In this section, the biaxial strain in its plane was sought at which the ionisation energy of NbReWS6 (single layer) reached 5.638 eV to within 0.010 eV. The runs were made with LDA in PySCF. The atomic positions and cells had been relaxed with r2SCAN before the present calculations were made. No settings other than 0, +1.2, +2.4 and +3.6 % could be used for the runs.

At +2.4 %, the first calculation yielded 5.572 eV.

The value was too low. Since one run alone did not indicate the direction, a second one followed at +3.6 %, giving 5.514 eV.

A straight line through the two most recent runs met the target at roughly +1.0 %. Since +1.2 % was the nearest available setting, it was taken next. It gave 5.643 eV.

With this value inside the tolerance, the search was complete after three runs.